For LiCl (rock salt), the task is to find the pressure at which the volume per atom comes to 15.5 Å³, give or take 0.1 Å³. The runs were done with PBEsol in GPAW 26.7.0. One thing to be aware of is that the setting cannot be varied freely. Runs are possible at 0, 2, 4 and 6 GPa and at no other values.

At 0 GPa, the starting point, the result is 16.3 Å³. The current result is too high, and pressure lowers the volume per atom. Putting those two together, the next setting to try was 2 GPa. It gave 15.5 Å³. This is close enough to the target of 15.5 Å³, and the search ends after two runs.